### Search for a target effective hole mass among crystals of space group Amm2 that contain oxygen

Which of 9 crystals of space group Amm2 that contain oxygen has an effective hole mass of 1.612 mₑ, to within 0.050 mₑ? The effective hole mass is obtained candidate by candidate from PBE calculations in the unnamed code.

Earlier calculations give the minimum direct gap of each candidate, as listed in the following table.

```json
[
  {"candidate": "VGe2SbO6", "minimum direct gap (eV)": 1.7},
  {"candidate": "CaTi2PbSeO5", "minimum direct gap (eV)": 1.2},
  {"candidate": "NaYZr2O6", "minimum direct gap (eV)": 3.9},
  {"candidate": "LiYZr2O6", "minimum direct gap (eV)": 3.9},
  {"candidate": "ScNbPb2O6", "minimum direct gap (eV)": 2.9},
  {"candidate": "MgZnCd2S2O2", "minimum direct gap (eV)": 1.1},
  {"candidate": "Ba2VSbO6", "minimum direct gap (eV)": 3.0},
  {"candidate": "Hf2SnPbO6", "minimum direct gap (eV)": 2.5},
  {"candidate": "SrY4PbO8", "minimum direct gap (eV)": 3.2}
]
```

Earlier calculations on crystals of space group Amm2 that contain oxygen indicate that minimum direct gap and effective hole mass mostly rise together: a larger minimum direct gap usually accompanies a larger effective hole mass. The candidates are chosen accordingly.

Calculated first, Ba2VSbO6 has an effective hole mass of 1.832 mₑ.

As the result exceeds the target, the next candidate has a smaller minimum direct gap. This is Hf2SnPbO6, at 2.5 eV, which gives 0.627 mₑ.

The last two results, taken on a straight line, point to a minimum direct gap of about 2.9 eV. The closest remaining crystal, ScNbPb2O6 with 2.9 eV, gives 0.632 mₑ.

The search ended without a match. The results so far and the rule that guided the search place the wanted crystal at a minimum direct gap between 2.9 eV and 3.0 eV, but none of the untried candidates lies in that range. The closest result was that of Ba2VSbO6, at 1.832 mₑ.